Problem: which of 11 crystals of space group P4/mmm has a density of 15.1 g/cm³, within 0.5 g/cm³? We calculate the density one candidate at a time, with LDA in VASP.

We already have the mean atomic mass for each crystal. It is shown in the table.

<table>
<tr><th>candidate</th><th>mean atomic mass (u)</th></tr>
<tr><td>NaLu</td><td>99</td></tr>
<tr><td>ZrHg</td><td>146</td></tr>
<tr><td>CdRe</td><td>149</td></tr>
<tr><td>CaPb</td><td>124</td></tr>
<tr><td>ZnPt</td><td>130</td></tr>
<tr><td>ZnBi</td><td>137</td></tr>
<tr><td>TiRh</td><td>75</td></tr>
<tr><td>NaLaS2</td><td>57</td></tr>
<tr><td>CdPt</td><td>154</td></tr>
<tr><td>LiF</td><td>13</td></tr>
<tr><td>HgPt</td><td>198</td></tr>
</table>

We can use a trend found in earlier results for crystals of space group P4/mmm. In these crystals, the density is mostly higher where the mean atomic mass is higher. That guides our choice.

1. We start with ZrHg. The calculation gives 12.1 g/cm³.
2. The last result lies below the target. We pick CdPt, since its mean atomic mass of 154 u is higher. Its result is 15.9 g/cm³.
3. The result exceeds the target. The next candidate should have a lower mean atomic mass. We take CdRe, whose mean atomic mass is 149 u, and obtain 15.2 g/cm³.

The result agrees with the target 15.1 g/cm³ within the tolerance. The search ends with this crystal after three runs.